Goal: a band gap of 3.58 eV, within 0.10 eV. Candidates: 12 crystals of three elements. Method: WC in GPAW, one candidate per run. Each candidate's formation energy has been calculated before. The values are listed below.

| candidate | formation energy (eV/atom) |
|---|---|
| GeSnO3 (cubic perovskite) | -1.066 |
| TaCo2Ru (P4/mmm) | -0.236 |
| NaNbO3 (P4mm) | -2.575 |
| CdSnSe2 (P-4m2) | -0.294 |
| RbBiTe2 (R-3m) | -0.591 |
| LuScO3 (P3m1) | -3.522 |
| Sc3C2I (P-3m1) | -0.811 |
| GaIn2As3 (P3m1) | -0.217 |
| LaScO3 (P3m1) | -3.398 |
| Cd2TeSe (P-4m2) | -0.456 |
| TaAl2Cu (I4/mmm) | -0.010 |
| TiTaRu2 (P4/mmm) | -0.525 |

Among crystals of three elements, earlier results link formation energy and band gap: those with a higher formation energy mostly have a smaller band gap. This helps us pick.

For TiTaRu2, the first candidate, the band gap is 0.00 eV. The result is below the target. Next: a crystal with a lower formation energy, namely LuScO3 (-3.522 eV/atom). Result: 3.58 eV. So the search ends with this crystal, close enough to 3.58 eV.